# Search over biaxial strain in the (001) plane for a target density of Si6SnC7 (I-4m2)

At which biaxial strain in the (001) plane does the density of Si6SnC7 (I-4m2) reach 4.034 g/cm³, within 0.010 g/cm³? Calculations with PBE in VASP are used to find it. Only the settings -2, -1, 0, +1 and +2 % are available for runs.

The first run, at -1 %, gives 3.973 g/cm³.

Value too low. The correction follows from the fact that stretching a crystal usually lowers its density, so -2 % is run next and gives 4.027 g/cm³.

That meets the target of 4.034 g/cm³. Search complete.